### Crystals of three elements screened for a target volume per atom

Which of the 11 crystals of three elements reaches a volume per atom of 10.605 Å³, within 0.700 Å³? The candidates are calculated in turn with LDA, using SIESTA. For all candidates, the mean atomic mass is known in advance:

| candidate | structure | mean atomic mass (u) |
|---|---|---|
| LiTaO2 | P6_3/mmc | 55.0 |
| IrRu3Si4 | Pm | 76.0 |
| NiSnSb2 | R3m | 105.2 |
| LiNi2Sn | Heusler | 60.8 |
| Cd3BiAs | Cmme | 124.2 |
| Na3AsS3 | R3c | 34.3 |
| Ga2InAs3 | P3m1 | 79.8 |
| AlBN2 | P3m1 | 16.5 |
| SrCdF4 | R-3m | 46.0 |
| HfPtSe4 | C2/m | 114.9 |
| VAlFe2 | Heusler | 47.4 |

In earlier results for crystals of three elements, the mean atomic mass and the volume per atom mostly rise together: a higher mean atomic mass goes with a larger volume per atom. This is used to select the next candidate.

The calculation for IrRu3Si4, the first candidate, yields 13.251 Å³. The value is above the target, which points to a lower mean atomic mass. Accordingly, LiNi2Sn (mean atomic mass 60.8 u) is calculated and gives 12.637 Å³. This is too high, so a crystal with a lower mean atomic mass is chosen next: VAlFe2, with a mean atomic mass of 47.4 u. It gives 10.940 Å³. This crystal is therefore the one that was sought, and the search ends here.